**Selection by substitution energy from zinc-doped crystals**

Candidates are taken from 11 zinc-doped crystals and calculated one by one with UPET at the PET-OMat-S level, until one has a substitution energy within 0.200 eV of 2.840 eV. The table lists the change in volume per atom of every candidate, taken from earlier calculations.

```
candidate   crystal structure                                                                 defect  change in volume (%)
Al2O3                     R-3                                             Zn-doped, cell of 40 atoms                 2.504
CaGe2                  P6_3mc                                             Zn-doped, cell of 24 atoms                 0.444
CoNi3Si8                 Pmmm                                             Zn-doped, cell of 24 atoms                 3.442
Ga3As2P                  P3m1                                             Zn-doped, cell of 24 atoms                -0.370
GaN                    Cmc2_1  Zn-doped, −1.2% biaxial strain in the (11-20) plane, cell of 32 atoms                 0.371
SiC                  wurtzite                                             Zn-doped, cell of 36 atoms                 1.228
Zr2Si                  I4/mcm                                             Zn-doped, cell of 24 atoms                 0.472
Mg2CuAgSb2                R3m                                             Zn-doped, cell of 24 atoms                 1.798
FeCo                     R-3m                                             Zn-doped, cell of 32 atoms                 0.294
InBP2                     R3m                                             Zn-doped, cell of 28 atoms                -2.866
Al4CoAg                  R-3m                                             Zn-doped, cell of 24 atoms                 1.734
```

For zinc-doped crystals, earlier results indicate that the substitution energy is mostly higher where the change in volume per atom is larger. Candidates are selected accordingly. Candidate 1: Zn-doped Mg2CuAgSb2, result 0.562 eV. Too low. Next candidate with a larger change in volume per atom: Zn-doped CoNi3Si8 (3.442 %), result 2.958 eV. This crystal is the one that was looked for.